For Ti2NbC2N (I4mm), the question is which strain along [100] under uniaxial stress yields a density of 6.192 g/cm³, within 0.008 g/cm³. The answer is sought through PBEsol calculations performed with VASP. The admissible settings are limited to -4.5, -3, -1.5 and 0 %.

The first run, at -1.5 %, gives 6.245 g/cm³. At this stage the result is too high. It is known that stretching a crystal usually lowers its density. The search therefore moves to 0 %, where the value is 6.195 g/cm³. With this result inside the tolerance, the search stops.